## Searching among crystals of space group Amm2 for a wanted volume per atom

Our question: among 12 crystals of space group Amm2, which one has a volume per atom of 12.44 Å³, to within 0.20 Å³? Each candidate is calculated separately with EAM in LAMMPS. Here is the mean atomic mass of each candidate, known before the search begins.

```
candidate	mean atomic mass (u)
CuAg6Pt7	148.31
Fe4NiCu2Pt	75.53
Fe2Ni4PdPt	81.00
Fe6CoPd	62.55
Fe3NiPdPt	87.95
Fe6CoNi	56.59
Co2NiPt	92.91
WMo	139.90
Fe6CoPt	73.64
TaAlCu	90.49
FeNiCu5Pt	78.42
CoNi3Pd2	74.64
```

Earlier results tell us something helpful about crystals of space group Amm2: those with a higher mean atomic mass mostly have a larger volume per atom. We let this guide the search.

The first candidate is FeNiCu5Pt, and its volume per atom comes out as 11.68 Å³.

The result is below the target. Following the rule of thumb, we move to a higher mean atomic mass and choose TaAlCu (90.49 u), which gives 15.20 Å³.

From a linear estimate through the last two points, the target lay near a mean atomic mass of 81.03 u. The nearest candidate left was Fe2Ni4PdPt, with 81.00 u. Its result was 11.91 Å³.

If the mean atomic mass and the result were linked by a straight line, the target would sit at about 82.53 u. We choose Fe3NiPdPt, whose mean atomic mass of 87.95 u is closest, and get 12.40 Å³.

This lies within the tolerance, so the search ends with this crystal.